We search for the strain along [1-100] under uniaxial stress that brings the volume per atom of Sc5Al3N8 (R-3m) to 9.84 Å³ within 0.01 Å³, using SevenNet-l3i5+D3(BJ) in SevenNet 0.13.0. We can run calculations only at -4.5, -3, -1.5 and 0 %.

The search begins at -1.5 %, which gives 9.98 Å³.

The current result is too high, and stretching a crystal usually gives it more volume. The search therefore tries -4.5 % next and obtains 9.84 Å³. The result lies within the tolerance, which ends the search after two runs.